We look for the strain along [11-20] under uniaxial stress that gives MgCdS2 (R-3m) a band gap of 1.282 eV, to within 0.007 eV. Each run is a PBE calculation in VASP 6.6.1. Each run must use one of the listed settings. These are -2.4, -1.6, -0.8 and 0 %.

The search begins at 0 %, with a result of 1.375 eV. The first run used the setting at one end of the range. Its result was too high. Only settings on one side remain, so -0.8 % comes next. It gives 1.340 eV. By a straight line through the last two points, the target lies at about -2.13 %. The run at -2.4 %, the nearest setting, gives 1.268 eV. The target lies between the results at -2.4 % and -0.8 %. So -1.6 %, between the two, comes next. It gives 1.304 eV. At this point the search stops. Neither -2.4 % nor -1.6 % is within the tolerance, although 1.282 eV lies between their results. The two are neighbours. Closest is -2.4 %, with 1.268 eV. Interpolating linearly gives about -2.09 % for the target.